Goal: find the strain along [100] under uniaxial stress at which the uniaxial stress of CoAg3 (Pmm2) equals -5.879 GPa to within 0.500 GPa. Method: PBEsol calculations in VASP 6.6.1. The available settings are -3, -1.5, +1.5 and +3 %. Values between them cannot be run.

The first setting tried is +3 %, which gives 3.850 GPa. At this point the result is too high. It is known that more stretching needs more tensile stress. Applying this, the next setting is +1.5 %, and the run gives 2.140 GPa.

Continuing in the same direction, we run at -3 %. The result is -6.227 GPa. No further runs are needed, because this value is within the tolerance. In total, the search took three runs. Interpolated between the runs, the setting that gives exactly -5.879 GPa is about -2.81 %.